# Screening crystals of space group Fm-3m that contain chlorine for one particular effective electron mass

The task is to find, among 9 crystals of space group Fm-3m that contain chlorine, one with an effective electron mass of 1.182 mₑ, give or take 0.040 mₑ. Each candidate is calculated in turn with PBEsol in SIESTA.

For each candidate, the band gap comes from earlier calculations. They are listed below.

\begin{tabular}{lr}
\hline
candidate & band gap (eV) \\
\hline
Cs2LiYCl6 & 4.766 \\
Na6Se2ClO8F & 3.348 \\
Ag2SnCl6 & 1.455 \\
ZnAg6Cl8 & 1.186 \\
Na6S2ClO8F & 4.844 \\
CdAg6Cl8 & 1.128 \\
Cs2KYCl6 & 5.088 \\
Cs2NaYCl6 & 4.957 \\
Cs2AgBiCl6 & 1.630 \\
\hline
\end{tabular}

Earlier results for crystals of space group Fm-3m that contain chlorine show a pattern. Those with a larger band gap mostly have a larger effective electron mass. That helps steer the search.

1. We start with ZnAg6Cl8. The calculation gives 0.275 mₑ.
2. The result falls short. We turn to a crystal with a larger band gap: Na6S2ClO8F, at 4.844 eV. Its result is 0.523 mₑ.
3. The result is too low. The next pick is Cs2KYCl6, with a larger band gap of 5.088 eV. It returns 1.206 mₑ.

It lies within the tolerance, so this is the crystal that was sought. The search took three runs.